For Ga3AsP2 (P3m1), the pressure is to be found at which the lattice parameter c comes to 9.286 Å, with a tolerance of 0.010 Å. The runs are done with PBEsol in Quantum ESPRESSO. The runs are restricted to 0, 2, 4, 6 and 8 GPa.

The first run is made at 0 GPa, and 9.547 Å is obtained.

It is known that pressure usually shortens the lattice parameters. With the current value too high, the search was therefore moved to 2 GPa, which gave 9.472 Å.

Since the last step was in the right direction but too small, 4 GPa is calculated next, yielding 9.404 Å.

From a straight line through the last two results, the target is expected near 7.5 GPa. The run is made at 8 GPa and gives 9.285 Å.

The result lies close enough to the target, and no further runs are needed. In total, four runs were made.